The biaxial strain in the (001) plane at which HfTi3Si8 (C222) reaches a target volume per atom

We look for the biaxial strain in the (001) plane at which the volume per atom of HfTi3Si8 (C222) reaches 14.739 Å³ within 0.050 Å³, and answer this with PBE calculations in VASP 6.6.1. Calculations are possible at -3.6, -2.4, -1.2 and 0 % and at no intermediate or further settings.

At -1.2 %, the first run yields 14.410 Å³.

The current result is too low. It is known that stretching a crystal usually gives it more volume. The search accordingly steps to 0 %, where the value becomes 14.721 Å³. With this value inside the tolerance, no further run is needed.